Out of 10 crystals that contain gallium, which has an estimated Vickers hardness of 4.5 GPa, within 0.2 GPa? I computed candidates one after another with PET-OMat-S in UPET 0.3.1. The bulk modulus of every candidate is already known from previous calculations:

| candidate | structure | bulk modulus (GPa) |
|---|---|---|
| GaInBP3 | Imm2 | 87.8 |
| AlGa4P3N2 | R3m | 96.0 |
| Ga8P3N5 | P3m1 | 109.5 |
| Al2Ga3As4P | Cm | 65.4 |
| GaInSbP | R3m | 50.1 |
| GaIn2N3 | Cm | 132.1 |
| AlGa2AsN2 | Imm2 | 112.6 |
| Al2Ga2InSb5 | R3m | 42.6 |
| Ga4SbP3 | P-43m | 63.7 |
| Ga3InSbAs3 | Pmm2 | 51.3 |

The choice uses a trend from earlier results for crystals that contain gallium: where the bulk modulus is higher, the estimated Vickers hardness is mostly higher too.

AlGa4P3N2 goes first and gives an estimated Vickers hardness of 8.2 GPa.

Too high. A lower bulk modulus should help, so GaInSbP (50.1 GPa) comes next and yields 4.4 GPa.

That is the one, so no further candidates need to be checked.